We search 10 films that contain sulfur for one with an electron affinity of 3.715 eV, within 0.100 eV, computing candidates one by one with LDA in Quantum ESPRESSO 7.5. Structural relaxation was done separately, with r2SCAN.

For each candidate, the band gap from earlier calculations is as follows.

```json
[
  {"candidate": "HgPbS2(11-20)", "crystal structure": "R3m", "film": "8.2 Å", "band gap (eV)": 1.3},
  {"candidate": "Ba2S3(110)", "crystal structure": "I4_1md", "film": "8.3 Å", "band gap (eV)": 2.0},
  {"candidate": "TlBS3(010)", "crystal structure": "P2_1/c", "film": "5.9 Å", "band gap (eV)": 2.0},
  {"candidate": "K2S(111)", "crystal structure": "antifluorite", "film": "8.5 Å", "band gap (eV)": 2.0},
  {"candidate": "Mg3Se2S(11-20)", "crystal structure": "P3m1", "film": "8.3 Å", "band gap (eV)": 2.7},
  {"candidate": "LaSO(110)", "crystal structure": "Cmce", "film": "10.7 Å", "band gap (eV)": 1.7},
  {"candidate": "ZnS(10-10)", "crystal structure": "wurtzite", "film": "13.1 Å", "band gap (eV)": 2.1},
  {"candidate": "Cd2TeS(11-20)", "crystal structure": "R3m", "film": "8.7 Å", "band gap (eV)": 1.3},
  {"candidate": "CsCSN(100)", "crystal structure": "Pnma", "film": "15.9 Å", "band gap (eV)": 4.0},
  {"candidate": "CaSO4(001)", "crystal structure": "Cmcm", "film": "14.0 Å", "band gap (eV)": 5.5}
]
```

Guiding the search is a trend seen earlier in films that contain sulfur, whose members with a larger band gap mostly show a smaller electron affinity.

First up is Cd2TeS(11-20): 4.478 eV. The value lies above the target. Next is ZnS(10-10), whose band gap of 2.1 eV is larger, and it gives 4.113 eV. The linear estimate from the last two results is a band gap of about 3.0 eV. Mg3Se2S(11-20), with 2.7 eV, is nearest among those left and gives 3.676 eV. That matches the target of 3.715 eV, and the search among crystals stops here.